The goal is a density of 5.22 g/cm³, within 0.01 g/cm³, for ZnGeAs2 (I-42d), and the setting we vary is the biaxial strain in the (001) plane. All runs use r2SCAN in VASP 6.6.1. Runs are only possible at the following settings: 0, +1.5, +3 and +4.5 %.

Starting from 0 %, the result is 5.30 g/cm³. Our current value is too high. Physics points the way here: stretching a crystal usually lowers its density. Following that, we moved to +1.5 % and obtained 5.22 g/cm³. The result is within the tolerance, which completes the search after two runs.